Volume per atom of Pt2Mo (Immm) as a function of share of Pt replaced by Pd

Which share of Pt replaced by Pd brings the volume per atom of Pt2Mo (Immm) to 14.651 Å³, within 0.020 Å³? PBEsol calculations in GPAW are made at several settings to find out. The available settings are limited to 0, 37.5, 62.5, 87.5 and 100 %.

At 0 %, the first result is 14.865 Å³. The starting setting lay at the limit of the range, and its value exceeded the target. All remaining candidates lay on one side of it. 37.5 % was tried next and gave 14.745 Å³. A straight line through the last two runs reaches the target at about 67 %. The nearest available setting, 62.5 %, gives 14.660 Å³. The value is close enough to the target, so no further run is needed. The search took three runs.